### A target elastic constant C11 among crystals that contain gallium

The aim is to find, among 12 crystals that contain gallium, a crystal whose elastic constant C11 is 339 GPa within 10 GPa. We calculate one candidate after another, using LDA in VASP 6.6.1. The table below gives the formation energy for each candidate, as obtained in earlier calculations.

| candidate | formation energy (eV/atom) |
|---|---|
| GaP (wurtzite) | −0.41 |
| LiGa2Ir (Heusler) | −0.54 |
| Ga4PN3 (P-43m) | −0.49 |
| Al2GaSbP2 (P3m1) | −0.30 |
| Al5GaN6 (P31m) | −1.59 |
| LuGaO3 (R3c) | −3.05 |
| Ga3AsP2 (I-4m2) | −0.38 |
| GaB2SbAs2 (P3m1) | 0.17 |
| Al2GaSbAs2 (P3m1) | −0.27 |
| GaN (wurtzite) | −0.81 |
| Sc2AlGaO6 (P-6m2) | −3.40 |
| GaBSb2 (P3m1) | 0.31 |

For crystals that contain gallium, earlier results suggest that the elastic constant C11 is mostly lower where the formation energy is higher. We let this guide the search.

The first candidate is GaP, and its elastic constant C11 comes out as 171 GPa. To bring the result up, we choose LuGaO3, whose formation energy is lower at −3.05 eV/atom. The calculation gives 336 GPa. The value agrees with the target within the tolerance, and the search is complete after two runs.